**Search over biaxial strain in the (0001) plane for a target volume per atom in In4Se3S (P3m1)**

Which biaxial strain in the (0001) plane gives In4Se3S (P3m1) a volume per atom of 28.1 Å³, within 0.1 Å³? Runs with PBE+D3(BJ) in GPAW are used to find it. Runs are available only at -1.5, -0.75, 0, +0.75 and +1.5 %.

Starting at 0 %, the calculation gives 28.4 Å³. The last result was too high. The next setting was chosen on the side indicated by a known effect. That effect is that stretching a crystal usually gives it more volume. With -1.5 %, the value is 27.9 Å³.

From a straight line through the last two runs, the target lies at about -0.90 %. At -0.75 %, the nearest setting, the result is 28.1 Å³. The search finished after three runs. The last result is within the tolerance.

Each run described above appears in the table below. The order is the order of computation.

| strain (%) | volume per atom (Å³) |
|---|---|
| 0 | 28.4 |
| -1.5 | 27.9 |
| -0.75 | 28.1 |